# A target electron mean free path at 300 K among crystals that contain aluminium

This section describes a search over 11 crystals that contain aluminium. The target is an electron mean free path at 300 K of 3.54 nm, with a tolerance of 0.60 nm, and each electron mean free path at 300 K is computed with PBEsol in the unnamed code, one candidate at a time.

The candidates and their Drude plasma energy, as known from earlier calculations, are these:

```
candidate     structure  Drude plasma energy (eV)
TiAl2Co          P4/mmm                       4.4
AlNiCu2          P4/mmm                       6.4
SrAlSi            P-6m2                       4.0
Al3Ni2Ru         P4/mmm                       5.2
Al2CuAg            P3m1                       6.8
Al4Ag            I4/mmm                       9.1
Y3Mg2Al           P-3m1                       3.0
Al3NiRu2           Cmmm                       4.8
V5Al               Cmmm                       3.9
Al2Au      antifluorite                       7.6
SrAl2Ga2          P-3m1                       4.9
```

To choose among the candidates, we relied on a trend seen in earlier results for crystals that contain aluminium: a higher Drude plasma energy mostly comes with a longer electron mean free path at 300 K.

1. We start with V5Al, which gives 2.01 nm.
2. The result is below the target. We therefore pick TiAl2Co, whose Drude plasma energy is higher at 4.4 eV, and obtain 6.52 nm.
3. A straight-line estimate through the latest two results gives a Drude plasma energy of about 4.1 eV. Of the candidates not yet calculated, SrAlSi lies nearest, at 4.0 eV, and yields 4.07 nm.

This is within the tolerance of the target value, so this crystal is the one we wanted and no further candidates need to be checked.